**Dependence of the volume per atom of ZrAl2O5 (Cmcm) on biaxial strain in the (001) plane**

At which biaxial strain in the (001) plane does the volume per atom of ZrAl2O5 (Cmcm) come to 11.60 Å³, within 0.02 Å³? The question is addressed by calculations with PET-OMat-S, carried out in UPET. Runs can be carried out at 0, +1, +2 and +3 %, and at no other settings.

At 0 %, the initial calculation yields 11.47 Å³. Given that stretching a crystal usually gives it more volume, and that the present value is too low, the setting +1 % follows. Its result is 11.56 Å³. Since the last step did not go far enough, the setting is moved further in the same direction, to +2 %, where the result is 11.66 Å³. The target 11.60 Å³ falls between the results for +1 % and +2 %, which are adjacent settings. Both miss the tolerance. Closest: +1 %, at 11.56 Å³. A straight line between the two results crosses the target near +1.4 %.